# Crystals that contain nickel: matching a target formation energy

Among 11 crystals that contain nickel, one with a formation energy of −0.6004 eV/atom is sought. The tolerance is 0.0200 eV/atom. Candidates are calculated one after the other with PBEsol in SIESTA.

Known values of the mean atomic mass for the candidates are these.

```
candidate,structure,mean atomic mass (u)
Al3Ni2Cu,Pm,43.6
NiGe2,CdI2 type,68.0
Cd4Ni,I4/mmm,101.7
YCo2Ni2B,C222,55.8
Al5NiAg2,Pmm2,51.2
CoNi2PdSi8,Cm,42.3
TaNi3,I4/mmm,89.3
Ni2Si,Pnma,48.5
Fe3Ni8Rh,C2/m,61.7
Co2NiPdSi4,P1,49.4
Mn3FeNi4,P4/mmm,56.9
```

Earlier results for crystals that contain nickel show a trend. Those with a higher mean atomic mass mostly have a higher formation energy. This guides the choice. The rule applies only to crystals that contain nickel.

The first candidate is Co2NiPdSi4. Its formation energy comes out at −0.5632 eV/atom. That is too high. The next candidate has a lower mean atomic mass. It is Ni2Si, with a mean atomic mass of 48.5 u. It gives −0.6104 eV/atom. This is the crystal sought. The search is complete.